We sought which of 9 crystals of space group Cmmm has a volume per atom of 10.66 Å³, within 0.30 Å³, calculating the volume per atom one candidate at a time with r2SCAN in the unnamed plane-wave code.

For every candidate, the mean atomic mass was available beforehand and is given below.

```
candidate,mean atomic mass (u)
MnCd2Re5Ge4,125
TaIrO4,73
S,32
HfTi2NbO8,41
NbGaO4,38
NbSiO4,31
ScTaO4,48
Si3SnO8,28
RuWO4,58
```

Earlier results for crystals of space group Cmmm show that those with a higher mean atomic mass mostly have a larger volume per atom. This guides the choice among the candidates.

The search starts with ScTaO4, which yields a volume per atom of 11.87 Å³. As the result is too high, NbGaO4 was taken next because of its lower mean atomic mass, 38 u, and it gives 10.88 Å³. Since this lies within the tolerance, this crystal is the one that was looked for, and two runs were needed in all.